Which of 16 crystals of space group R3m reaches a maximum atomic spin moment of 2.29 μB, within 0.10 μB? We answer by computing candidates in turn with PBE in GPAW. Known values of the density of states near the Fermi level, from earlier calculations, are listed for each candidate in the table.

| candidate | DOS within 0.2 eV of the Fermi level (states/eV per atom) |
|---|---|
| CdNiSe2 | 0.76 |
| Mn2CoPdSb2 | 0.46 |
| ZrCrCN | 0.49 |
| CrCdTe2 | 0.53 |
| K2MoBr3Cl3 | 0.63 |
| MgMnAs2 | 0.34 |
| FeAuSe2 | 1.06 |
| NbCrCN | 0.31 |
| Mn2CoAuSb2 | 0.32 |
| MnFeAs2O6 | 0.22 |
| Co3Cu3Sn2 | 1.05 |
| MnCrTe2 | 0.50 |
| AgRuSO | 0.50 |
| Mn2SbAsO6 | 0.15 |
| CaNiPI | 0.82 |
| CdFe3Sn | 0.93 |

In earlier results for crystals of space group R3m, a higher density of states near the Fermi level usually accompanies a smaller maximum atomic spin moment. Candidates are chosen with this in mind.

The search begins with MnCrTe2. Its maximum atomic spin moment is 4.18 μB. The result is too high. We therefore pick a crystal with a higher density of states near the Fermi level: CdFe3Sn, at 0.93 states/eV per atom. It gives 2.24 μB. With this result inside the tolerance, the search identifies this crystal and stops.